Using tblite with GFN1-xTB, a series of runs for Si5Sn7 (P3m1) was made to locate the biaxial strain in the (0001) plane that gives a volume per atom of 28.3 Å³ to within 0.1 Å³. Only the settings -3, -2, -1 and 0 % were accessible in the calculations.

Starting at -2 %, the calculation yields 27.9 Å³.

So far the result is too low, and stretching a crystal usually gives it more volume. The search therefore moves to -1 %, where the value is 28.3 Å³.

This lies within the tolerance, so the search ends here.